What strain along [001] under uniaxial stress puts the lattice thermal conductivity at 300 K of SiC (zinc blende) at 462.47 W/(m K)? Within 1.00 W/(m K) is good enough. We try settings one by one with PBEsol in VASP 6.6.1. The choices are -3, -2, -1 and 0 %. Those are the only settings we can run.

First run: -1 %. Result: 475.43 W/(m K). The value is too high. To see which way it moves, we need a second run. At -3 % it's 489.40 W/(m K). A linear estimate from the last two runs says about +0.9 %. Closest available is 0 %. It gives 461.94 W/(m K). That is inside the tolerance. We end the search after three runs.